The task is to pick from 16 crystals that contain gallium the one whose band gap comes within 0.200 eV of 2.291 eV. Calculations with HSE06 in the unnamed code are run for one candidate at a time. We start from structures that had already been relaxed with PBE. The table below gives the mean atomic mass of each candidate, which is known in advance.

```
candidate              mean atomic mass (u)
GaAuAsCl (I2_12_12_1)                  94.3
GaIn2Sb2P (P3m1)                       95.6
AlGaInAs3 (P3m1)                       72.7
GaIn3N4 (P-43m)                        58.8
GaAs (Pa-3)                            72.3
GaSb (zinc blende)                     95.7
GaInSbP (R3m)                          84.3
Al2GaTe2S2 (Pm)                        63.3
AlGaIn2P4 (P3m1)                       56.3
ScAlGa6O12 (P1)                        34.1
AlGaIn2Se3S3 (P1)                      65.9
AlGa4Sb3AsP (Cm)                       77.7
Ba2VGaO6 (Pmm2)                        49.1
LaGaO3 (R-3c)                          51.3
Ga3In2Sb5 (C2)                        104.8
Ga3In2N5 (C2)                          50.9
```

Earlier results for crystals that contain gallium show that mean atomic mass and band gap mostly move in opposite directions, so that a higher mean atomic mass tends to go with a smaller value of band gap. We use this to guide the choice among the candidates.

1. We start with GaAuAsCl, for which the calculation gives 1.090 eV.
2. That falls short, so we pick a candidate with a lower mean atomic mass, namely AlGa4Sb3AsP (77.7 u), which yields 0.955 eV.
3. The result for AlGa4Sb3AsP moved away from the target, against the rule of thumb, so the mean atomic mass is not all that counts. We continue the search. Since the result is too low, we choose GaIn3N4, whose mean atomic mass of 58.8 u is lower. The calculation gives 0.800 eV.
4. This time the rule of thumb fails: GaIn3N4 lies further from the target than before, so the mean atomic mass cannot be all that counts. The search continues. Since the result is too low, we choose ScAlGa6O12, whose mean atomic mass of 34.1 u is lower. The calculation gives 4.250 eV.
5. A linear estimate from the last two points places the target at a mean atomic mass of roughly 48.1 u. We therefore take Ba2VGaO6 (49.1 u), the nearest of those left, and obtain 2.280 eV.

The result meets the condition, so this is the crystal sought, found after five runs.